### How the biaxial strain in the (001) plane controls the in-plane stress of Cu3Sn (Pmmn)

Calculations with LDA in SIESTA are used to find a biaxial strain in the (001) plane for Cu3Sn (Pmmn). At that setting, the in-plane stress should equal -2.28 GPa within 0.40 GPa. Calculations are available only at the following settings: -2.4, -1.2, +1.2 and +2.4 %.

The search starts at +1.2 %, which gives 2.00 GPa. So far the result is too high. It is known that more stretching needs more tensile stress. The search therefore moves to -2.4 %. The value there is -4.75 GPa. A linear estimate from the last two results points to about -1.1 %. We take the closest setting, -1.2 %, and obtain -2.23 GPa. The target of -2.28 GPa is thus met. The search required three runs.